This example searches 13 crystals of three elements for a shear modulus of 182.9 GPa, within 7.0 GPa. Using VASP with BEEF-vdW, we calculate the candidates one by one.

We begin with what is already known. Earlier calculations provide the mean nearest-neighbour distance for every candidate, and these values are collected here.

\begin{tabular}{lr}
\hline
candidate & mean nearest-neighbour distance (Å) \\
\hline
MgHf3N4 (Pm-3m) & 2.2516 \\
Sr2SiO4 (I4/mmm) & 2.0522 \\
Zr2AlB6 (R-3m) & 2.0111 \\
InFeCo2 (Heusler) & 2.5990 \\
HfSiS4 (I4\_1/amd) & 2.2133 \\
TlAgS2 (I-42d) & 2.6025 \\
Y2Sc2O (P4/mmm) & 2.5299 \\
Fe2CoGe (F-43m) & 2.4798 \\
InAgS2 (I-42d) & 2.5393 \\
AlCuTe2 (I-42d) & 2.6421 \\
RuSiO4 (Cmmm) & 1.8273 \\
Pt4Se3S (Pm-3m) & 2.6401 \\
Ba3InO (Pm-3m) & 3.0036 \\
\hline
\end{tabular}

In earlier results for crystals of three elements, the mean nearest-neighbour distance and the shear modulus have mostly moved in opposite directions, so that a larger mean nearest-neighbour distance usually means a lower shear modulus. We follow this pattern when choosing the next candidate. The first candidate is InFeCo2, with a shear modulus of 61.7 GPa. Below the target: a smaller mean nearest-neighbour distance is needed, and Zr2AlB6, at 2.0111 Å, gives 185.5 GPa. This matches the target within the tolerance, so this crystal is the one we were looking for.